The mean nearest-neighbour distance of ZnBeTeSe (P3m1) depends on the biaxial strain in the (0001) plane. Which biaxial strain in the (0001) plane gives 2.3214 Å, within 0.0010 Å? PET-OMat-S+D3(BJ) calculations in UPET 0.3.1 are used to find out. Runs are available only at -1.5, -1, -0.5 and 0 %.

The first run is at 0 %. It gives 2.3281 Å. The value is too high, and stretching a crystal usually moves its atoms apart. So -1 % comes next. It gives 2.3185 Å.

The last two runs, joined by a straight line, point to about -0.70 %. The closest available setting is -0.5 %, which gives 2.3233 Å. No available setting hits 2.3214 Å. Between -1 % and -0.5 % the result crosses the target, but both ends fall outside the tolerance. Nearest: -0.5 %, 2.3233 Å. Straight-line estimate: about -0.70 %.